Finding the biaxial strain in the (0001) plane that gives Si3Ge3N8 (P-6) the wanted strain normal to the plane

At which biaxial strain in the (0001) plane does the strain normal to the plane of Si3Ge3N8 (P-6) reach -0.351 %, within 0.080 %? We answered this with calculations using PBE in VASP 6.6.1. The available runs are restricted to -2, -1, +1 and +2 %, and intermediate settings were not computed.

A first calculation at +2 % yields -0.726 %.

So far the result is too low. Because a crystal that is stretched in a plane usually gets thinner across it, the search continued with +1 % and obtained -0.383 %.

This is within the tolerance, which ends the search after two runs.